Our target is a mean nearest-neighbour distance of 2.555 Å for Mo2TeSe3 (Imm2), within 0.002 Å. We vary the biaxial strain in the (010) plane and calculate each setting with rev-vdW-DF2 in VASP 6.6.1. Runs are available at -3, -1.5, 0, +1.5 and +3 % and at no other setting, so the answer must be one of these.

Our first setting is 0 %. It gives 2.572 Å. The value so far is too high. Since stretching a crystal usually moves its atoms apart, we move to -1.5 %, which gives 2.563 Å. We fit a straight line to the last two runs and read off about -2.8 %. The run at -3 %, nearest to that, gives 2.555 Å. The result matches 2.555 Å within the tolerance, which ends the search.